We ask at which pressure the lattice parameter a of Si4Ge2SnC3 (R3m) reaches 3.4098 Å, within 0.0040 Å. We answer this with PET-MAD-S 1.6 calculations in UPET 0.3.1. Calculations are available only at 0, 2, 4, 6 and 8 GPa.

The initial setting is 0 GPa. It yields 3.4717 Å. The result to date is too high. The next step follows from the fact that pressure usually shortens the lattice parameters. Setting 2 GPa gives 3.4502 Å. A straight line through the last two runs reaches the target near 5.8 GPa. The nearest available setting is 6 GPa. It gives 3.4110 Å. The target, 3.4098 Å, is thus met within the tolerance. In total the search took three runs.